This section follows a search for the biaxial strain in the (001) plane that gives TiN (rock salt) an in-plane stress of −12.14 GPa, within 2.00 GPa, the in-plane stress being calculated with PBE in Quantum ESPRESSO. Runs are possible at no settings other than -3, -1.5, +1.5 and +3 %, so the question can be answered only to within the spacing of this set.

The search opens with a run at +1.5 %, which gives 9.11 GPa. It is known that more stretching needs more tensile stress. With the current value too high, this fixes the side on which the search must continue, and the run with −3 % returned −23.84 GPa. The last two runs, joined by a straight line, suggest that the target is reached at about −1.4 %. We therefore take −1.5 %, the nearest setting, and obtain −10.98 GPa. That is close enough to −12.14 GPa, so no further run is needed.